In this exercise we ask at which share of Ga replaced by In the lattice parameter a of Al2Ga3As3P2 (Cm) reaches 7.1130 Å, within 0.0090 Å. We answer it with PET-OMAD-S calculations in UPET. For this exercise, a calculation can be done at 0, 33.3, 66.7, 83.3 and 100 %, but not in between or beyond these values.

Our first try is at 100 %, and it comes out at 7.1412 Å.

We began at one end of the range and got a value above the target. The search can only continue in one direction now. Trying 66.7 % gives 7.0539 Å.

A linear estimate from the last two runs puts the target at roughly 89 %. The nearest setting we can use is 83.3 %, which gives 7.0962 Å.

Neither 83.3 % nor 100 % gives a result within the tolerance, although the target of 7.1130 Å lies between them and they are neighbouring settings. The nearer one is 83.3 %, at 7.0962 Å. If we join the two results with a straight line, the target is reached at about 90 %.

To keep track of the steps, the following table gives each run in turn, starting with the first.

| share replaced (%) | a (Å) |
|---|---|
| 100 | 7.1412 |
| 66.7 | 7.0539 |
| 83.3 | 7.0962 |